At what strain along [0001] under uniaxial stress does Be2CdHgS4 (P3m1) have a minimum direct gap of 2.046 eV, within 0.020 eV? This is determined by calculation, using HSE06@PBE in GPAW 26.7.0. Relaxed structures from PBEsol served as the starting point for these calculations. For this study, calculations are possible at -1.5, -0.75, 0, +0.75 and +1.5 % and at no other setting.

At +1.5 % the result is 1.713 eV. Because the first setting was at the edge of the range and its value was too low, the remaining settings all lie in one direction. +0.75 % follows and returns 1.807 eV.

Drawing a straight line through the two most recent results puts the target near -1.16 %. At -1.5 %, the closest available setting, the result is 2.060 eV. This is within tolerance of the target, so the search ends after three runs.